Calculations in GPAW 26.7.0 with HSE06@PBE give the minimum direct gap of one candidate at a time. The search covers 12 crystals that contain bismuth. The target is 1.584 eV, within 0.100 eV. Before these calculations, the crystal structures had been relaxed with another method, PBE.

The table lists the known mean atomic mass of each candidate:

\begin{tabular}{lrr}
\hline
candidate & structure & mean atomic mass (u) \\
\hline
Li2BiAsF12 & P-1 & 32.86 \\
Ca3BiP & P-6m2 & 72.04 \\
Ba3BiP & P-6m2 & 130.39 \\
Cs4NbBiBr12 & R-3m & 99.58 \\
BiSbSe3 & Cc & 113.53 \\
Ca2Bi2O5 & P2\_1/c & 64.23 \\
K2NbBiO6 & Fm-3m & 47.61 \\
Tl3BiSbCl9 & P3m1 & 90.21 \\
NaBiS2 & R-3m & 74.02 \\
BiSbSe3 & Pnma & 113.53 \\
RbBiO2 & R-3m & 81.61 \\
TaSi2BiO8 & I-4m2 & 47.84 \\
\hline
\end{tabular}

Among crystals that contain bismuth, a higher mean atomic mass mostly goes with a smaller minimum direct gap. Earlier results show this. We use it to pick the next candidate. Candidate one is BiSbSe3 (Pnma). Its calculated minimum direct gap is 1.413 eV. This falls short. A lower mean atomic mass should help, so Cs4NbBiBr12 is tried. Its mean atomic mass is 99.58 u, its result 1.667 eV. Close enough. This is the crystal with a result near 1.584 eV, and no more candidates are needed.